Which of 8 crystals of space group Cmcm that contain tin has a density of states near the Fermi level of 0.50 states/eV per atom, within 0.01 states/eV per atom? The density of states near the Fermi level is calculated for one candidate at a time, with PBEsol in VASP.

Earlier calculations give the volume per atom for every candidate, as shown in the table.

| candidate | volume per atom (Å³) |
|---|---|
| Ti3Sn | 17.301 |
| MgSnH3 | 12.086 |
| SnH4 | 10.266 |
| SrSn | 33.678 |
| Ni2AuSn | 14.248 |
| MnCu2Sn | 14.197 |
| KSn | 39.722 |
| Cu2AuSn | 15.472 |

Within crystals of space group Cmcm that contain tin, those with a larger volume per atom have mostly shown a higher density of states near the Fermi level in earlier results, and this guides the search. We start with Ti3Sn, which gives 0.93 states/eV per atom. The result lies above the target. The next candidate therefore has a smaller volume per atom: MgSnH3, at 12.086 Å³, which gives 0.17 states/eV per atom. Next comes Ni2AuSn, whose volume per atom of 14.248 Å³ is closest to the linear estimate of 14.350 Å³. Its result is 0.53 states/eV per atom. A linear estimate based on the last two results points to a volume per atom of about 14.068 Å³, and MnCu2Sn, the nearest remaining candidate at 14.197 Å³, yields 0.50 states/eV per atom. This is the crystal that was sought, and no further candidates need to be checked.